The question is which share of Se replaced by Te brings the lattice parameter b of InAgSe2 (R-3m) to 4.0857 Å, with a tolerance of 0.0100 Å. It is answered with PBEsol calculations in VASP. Results can be obtained for 0, 16.7, 50, 83.3 and 100 %, and for no setting in between or beyond.

The first run, at 0 %, gives 3.9412 Å. Starting from an extreme setting gave a value that is too low. That leaves settings on one side only, and the next run, with 16.7 %, gives 3.9892 Å.

The linear estimate from the last two runs is about 50 %. The closest setting that can be run is 50 %, and it gives 4.0792 Å. With this result the target of 4.0857 Å is met within the tolerance, after three runs in total.